Searching crystals of three elements for a chosen elastic constant C44

Using MACE-MPA-0 in MACE 0.3.16, we calculate the elastic constant C44 of 12 crystals of three elements one at a time until one reaches 81.5 GPa, within 3.0 GPa.

For each candidate, the table below lists the volume per atom obtained in earlier calculations.

| candidate | volume per atom (Å³) |
|---|---|
| Zr2PC (P4/mmm) | 15.87 |
| Ti2CuPt (P4mm) | 15.10 |
| IrRuO4 (P-42_1m) | 11.03 |
| Zr2GeO6 (P-3m1) | 10.74 |
| YMnBi2 (I4/mmm) | 25.86 |
| K3PCl6 (Fm-3m) | 31.18 |
| SrTiO3 (R3m) | 12.37 |
| VCo6Si6 (P6/mmm) | 11.60 |
| Zr6ZnSb2 (P-62m) | 21.76 |
| TiNi2O4 (spinel) | 10.71 |
| NiPdSi4 (P4/mmm) | 14.98 |
| Si4GeSn (P3m1) | 23.23 |

Within crystals of three elements, earlier results link a larger volume per atom to a lower elastic constant C44 in most cases, which offers a guide for the search.

A first calculation on K3PCl6 yields 1.4 GPa. As the value is too low, the next candidate should have a smaller volume per atom. For Zr2PC, with 15.87 Å³, the calculation gives 80.0 GPa. This crystal is therefore the one being looked for, and the search stops.